### On locating a prescribed shear modulus among crystals of space group C2/m

It is asked which of 9 crystals of space group C2/m has a shear modulus of 57 GPa, within 2 GPa. The shear modulus is calculated with PET-OMat-S in UPET for one candidate at a time. Values of the mean nearest-neighbour distance are available from earlier calculations for all candidates and are summarised in the following table.

```
candidate    mean nearest-neighbour distance (Å)
CuAgPd2                                     2.70
Ti3Ta2NbC6                                  2.19
Zn2Ni3Pt                                    2.56
Ni3Cu5Pt2                                   2.55
Sn2Pb3Se2S3                                 2.95
CaLaPd4Ge4                                  2.68
Cs3La2LuS6                                  2.97
TaNb3P4                                     2.50
Fe7Ni                                       2.46
```

Among crystals of space group C2/m, earlier results indicate that the shear modulus is mostly lower where the mean nearest-neighbour distance is larger. The candidates are selected with this in mind. The calculation is first performed for Sn2Pb3Se2S3, yielding a shear modulus of 24 GPa. The value is too low. The next candidate is therefore CuAgPd2, whose mean nearest-neighbour distance is smaller, at 2.70 Å, and for which 46 GPa is obtained. A straight line through the last two points meets the target at a mean nearest-neighbour distance of about 2.58 Å. The candidate nearest to this among those left is Zn2Ni3Pt (2.56 Å), which gives 58 GPa. This crystal is therefore the one that was sought, and the search ends.